The question here is which of 9 crystals of space group P6_3/mmc that contain bismuth has a band gap of 0.80 eV, within 0.03 eV, where the band gap is calculated with PBE in Quantum ESPRESSO one candidate at a time. We start from the mean nearest-neighbour distance of each candidate, which earlier calculations provide, as shown in the following table.

| candidate | mean nearest-neighbour distance (Å) |
|---|---|
| TiCuBi | 2.79 |
| SrAgBi | 3.10 |
| Cd2Bi | 3.11 |
| Li3Bi | 2.76 |
| Ti3Bi | 2.89 |
| NaBiO2 | 2.22 |
| LiBeBi | 2.69 |
| Ba3BiN | 2.94 |
| AlBiO3 | 1.98 |

Among crystals of space group P6_3/mmc that contain bismuth, a larger mean nearest-neighbour distance has mostly gone together with a smaller band gap in earlier results. We use this to choose the next candidate. The search begins with Cd2Bi, at 0.00 eV. Below target. A candidate with a smaller mean nearest-neighbour distance is taken: LiBeBi, mean nearest-neighbour distance = 2.69 Å, giving 0.80 eV. This crystal meets the tolerance, and the search closes after two runs.